At which biaxial strain in its plane does GeP (single layer) have a mean nearest-neighbour distance of 2.3470 Å, within 0.0008 Å? The calculations below, done with r2SCAN in VASP, answer this. Settings other than -1, -0.5, 0, +0.5 and +1 % cannot be run.

I started at 0 %, which gives 2.3384 Å.

The value so far is too low. Since stretching a crystal usually moves its atoms apart, the next run was +1 %, which gave 2.3467 Å. This meets the target of 2.3470 Å within the tolerance, and the search stops after two runs.